### Looking for a target ionisation energy among films with (100) faces

This search goes through 8 films with (100) faces to find one with an ionisation energy of 5.7 eV, within 0.1 eV. The ionisation energy is calculated for one candidate at a time, using PBEsol in the unnamed code.

From previous calculations, we already know the mean nearest-neighbour distance of every candidate. They are listed below.

| candidate | crystal structure | film | mean nearest-neighbour distance (Å) |
|---|---|---|---|
| Mg2ZnCdSe4(100) | I-42m | 5.9 Å | 2.43 |
| SrCaSb(100) | I4/mmm | 4.8 Å | 3.18 |
| Sr2FeClO3(100) | P4/nmm | 3.9 Å | 2.21 |
| ZnO(100) | P4_2/mnm | 11.0 Å | 1.90 |
| ZrTiO4(100) | Pmn2_1 | 5.8 Å | 1.84 |
| TaCrO4(100) | Pmn2_1 | 7.6 Å | 1.85 |
| Ag2S(100) | P4_32_12 | 4.5 Å | 2.46 |
| MgBi2O6(100) | P4_2/mnm | 7.3 Å | 2.05 |

For films with (100) faces, earlier results suggest that the mean nearest-neighbour distance and the ionisation energy tend to move in opposite directions: a larger mean nearest-neighbour distance mostly means a lower ionisation energy. That guides which candidate to try.

1. Our first calculation is for Sr2FeClO3(100). The result is 4.5 eV.
2. To bring the value up, we choose a crystal with a smaller mean nearest-neighbour distance, namely ZnO(100) (1.90 Å). The result is 5.7 eV.

The result falls inside the tolerance, so this crystal is the one we were after.